The search ran over 11 crystals that contain oxygen, looking for a band gap of 4.47 eV within 0.20 eV. Candidates were calculated one after another with HISS+SOC in the unnamed plane-wave code. Earlier calculations had already given us the mean nearest-neighbour distance of all the candidates. They are listed here.

| candidate | structure | mean nearest-neighbour distance (Å) |
|---|---|---|
| PbO | rock salt | 2.588 |
| GeSn3O8 | Cmmm | 1.949 |
| BaW2O6 | C2/m | 1.972 |
| MgSb2O6 | C2/m | 1.913 |
| HfSn3O8 | Cmmm | 2.047 |
| IrO2 | rutile | 1.943 |
| MgV2O6 | C2/m | 1.712 |
| CdO | wurtzite | 2.179 |
| Ba2IrO4 | I4/mmm | 2.204 |
| PdRuO2 | R-3m | 1.992 |
| MgNb2O6 | C2/m | 1.857 |

We relied on a trend from earlier results for crystals that contain oxygen: a larger mean nearest-neighbour distance mostly came with a smaller band gap.

The search began with PdRuO2, at 0.00 eV. To bring the value up, the next pick had a smaller mean nearest-neighbour distance. It was MgV2O6, whose mean nearest-neighbour distance was 1.712 Å, and the result was 5.14 eV. To bring the value down, the next pick had a larger mean nearest-neighbour distance. It was MgNb2O6, whose mean nearest-neighbour distance was 1.857 Å, and the result was 6.46 eV. The result for MgNb2O6 moved away from the target, against the rule of thumb, so mean nearest-neighbour distance was not all that mattered. We went on with the search. With the result above the target, we chose BaW2O6, which had a larger mean nearest-neighbour distance at 1.972 Å, and got 3.00 eV. Joining the last two results with a straight line, we put the target at a mean nearest-neighbour distance of roughly 1.923 Å. We took MgSb2O6, the closest one left at 1.913 Å, and got 4.57 eV. So this crystal was the one, and the search ended.